# Matching a required density of states near the Fermi level among crystals of space group Pmmm that contain sulfur

Here the task is to find, among 10 crystals of space group Pmmm that contain sulfur, a crystal with a density of states near the Fermi level of 0.09 states/eV per atom, within 0.02 states/eV per atom. The density of states near the Fermi level is calculated in VASP 6.6.1 with PBEsol, candidate by candidate. Earlier calculations give the mean nearest-neighbour distance of each candidate, as listed below.

```
candidate,mean nearest-neighbour distance (Å)
Cd2Ge2TeS3,2.7168
NiGe3S4,2.4933
Cd2Sn2Te3S,2.9293
Na6CS,2.5814
PtGe3S4,2.5526
NiPtS2,2.2011
Mg2Sn2Te3S,2.9180
Cd4TeSeS2,2.7708
Mg2Cd2TeS3,2.6827
NiS3,2.3692
```

Since earlier results for crystals of space group Pmmm that contain sulfur mostly pair a larger mean nearest-neighbour distance with a lower density of states near the Fermi level, the candidates are chosen accordingly.

First, Cd2Ge2TeS3 is calculated. Its density of states near the Fermi level comes out as 0.12 states/eV per atom. The result is too high. The next candidate therefore has a larger mean nearest-neighbour distance: Cd4TeSeS2, at 2.7708 Å, which gives 0.17 states/eV per atom. Against the rule of thumb, Cd4TeSeS2 moved the value away from the target. The mean nearest-neighbour distance alone does not decide the result, and the search continues. To bring the value down, a crystal with a larger mean nearest-neighbour distance is needed. Mg2Sn2Te3S, with 2.9180 Å, gives 0.10 states/eV per atom. It is thus the crystal that was looked for.